This search runs through 10 point defects in crystals that contain tungsten, one PBE+D3(BJ) calculation in GPAW at a time, until a change in volume per atom of 1.179 %, within 0.100 %, turns up. The table below shows the distance to the site's neighbours of every candidate, taken from earlier calculations.

```
candidate  crystal structure                                                               defect  mean distance to neighbours (Å)
NbWTe2Se2               P3m1                                            I-doped, cell of 24 atoms                            2.818
W2TeS3                  P3m1                                           Br-doped, cell of 24 atoms                            2.651
W4Se7S                    Pm                                                             14.3% Bi                            2.924
WTeS                   P-6m2                                           Sb-doped, cell of 24 atoms                            2.771
NbWS4                  P-6m2                                           Cr-doped, cell of 24 atoms                            2.344
WSeS                    P3m1                                           Mo-doped, cell of 36 atoms                            2.421
W2Se3S                  P3m1                                           As-doped, cell of 24 atoms                            2.533
WMoTeS3                 P3m1                                            V-doped, cell of 24 atoms                            2.501
WS2                 P6_3/mmc  V-doped, +2.4% biaxial strain in the (0001) plane, cell of 24 atoms                            2.375
TaWSe2S2                P3m1                                                               25% As                            2.789
```

In earlier results for point defects in crystals that contain tungsten, candidates whose distance to the site's neighbours is larger mostly have a change in volume per atom that is larger. This guides which one the search tries.

V-doped WMoTeS3 goes first, with a change in volume per atom of −0.459 %. That is too low, so we pick a crystal with a larger distance to the site's neighbours: Br-doped W2TeS3, with 2.651 Å. It gives 1.244 %. This is the crystal the search is after, found after two runs.